### Selection by change in volume per atom among bromine-doped crystals

PET-MAD-S 1.6+D3(BJ) calculations in UPET, one candidate at a time, seek a change in volume per atom of 1.442 % (within 0.080 %) among 12 bromine-doped crystals. The distance to the site's neighbours of each candidate is known from earlier calculations:

```
candidate  crystal structure                                                              defect  mean distance to neighbours (Å)
ZrSnSe3S                P3m1  Br-doped, −1% biaxial strain in the (0001) plane, cell of 24 atoms                            2.813
W3MoTe8                 Pmm2                                          Br-doped, cell of 24 atoms                            2.573
HfSe2              CdI2 type  Br-doped, −3% biaxial strain in the (0001) plane, cell of 27 atoms                            2.766
AgCl               rock salt                                          Br-doped, cell of 32 atoms                            2.820
Mo2TeSe3                P3m1  Br-doped, −3% biaxial strain in the (0001) plane, cell of 24 atoms                            2.578
W4TeSe6S                P3m1                                          Br-doped, cell of 48 atoms                            2.563
Ga2SeS                  P3m1                                          Br-doped, cell of 32 atoms                            2.615
Sb2Te2Se                 P-1                                          Br-doped, cell of 30 atoms                            3.183
ZrTiSe2S2               P3m1  Br-doped, −3% biaxial strain in the (0001) plane, cell of 24 atoms                            2.732
Sn4SeS7                   Cm                                          Br-doped, cell of 24 atoms                            2.844
WMoS4                  P-3m1                                          Br-doped, cell of 48 atoms                            2.593
ZrSeS                   C2/m                                          Br-doped, cell of 36 atoms                            2.840
```

In earlier results for bromine-doped crystals, the change in volume per atom is mostly larger where the distance to the site's neighbours is larger. Candidates are chosen accordingly.

1. The search starts with Br-doped HfSe2, whose change in volume per atom comes out as -0.261 %.
2. Too low. Next is Br-doped Sb2Te2Se, whose distance to the site's neighbours is larger at 3.183 Å, giving 1.514 %.

This crystal meets the target 1.442 % within the tolerance and ends the search after two runs.